The bulk modulus of AlP (zinc blende) as a function of share of Al replaced by In, with a search for a target value

For AlP (zinc blende), I want the share of Al replaced by In that puts the bulk modulus at 66.5 GPa, within 0.9 GPa. The runs use WC in SIESTA. Only the settings 0, 25, 50, 75 and 100 % can be calculated here.

My first run is at 0 % and yields 84.1 GPa. At the extreme setting used first, the computed value is too high. The remaining settings lie on a single side, and 50 % is taken next. It gives 75.1 GPa. A linear estimate from the last two runs puts the target near 98 %, so I run at 100 %, the closest available setting. It gives 66.3 GPa. That is close enough to 66.5 GPa: 100 % gives 66.3 GPa. I needed three runs.